# Choice of pressure for a target maximum zone-centre phonon frequency without LO shift in AlPd (CsCl type)

The pressure at which the maximum zone-centre phonon frequency without LO shift of AlPd (CsCl type) equals 257 cm⁻¹, to within 3 cm⁻¹, is found by calculations in UPET with PET-OMAD-S. The set of settings for which results can be obtained is limited to 0, 5, 10 and 20 GPa.

At 0 GPa, the first run yields 236 cm⁻¹.

The first run, made at the end of the available range, gave too low a value. This leaves the settings on one side only. Of these, 5 GPa is next, and it yields 256 cm⁻¹.

The result lies within the tolerance, and the search stops here, after two runs.